# Tuning the maximum atomic spin moment of LaFe3Sn2 (P6/mmm) by biaxial strain in the (0001) plane

Which biaxial strain in the (0001) plane gives LaFe3Sn2 (P6/mmm) a maximum atomic spin moment of 2.347 μB? The tolerance is 0.005 μB. Runs with PBE in VASP settle this. Runs are available only at the following settings: -0.8, 0, +0.8 and +1.6 %.

A first calculation at 0 % yields 2.335 μB.

This is too low. One run does not show which way to go. A second run at -0.8 % gives 2.301 μB.

The last change made matters worse. The setting +0.8 % lies on the other side. It yields 2.361 μB.

The settings 0 % and +0.8 % are neighbours among those available. The target of 2.347 μB lies between their results. Neither result is within the tolerance. The closer of the two is 0 %, with 2.335 μB. A straight line between the two results reaches the target at about +0.37 %.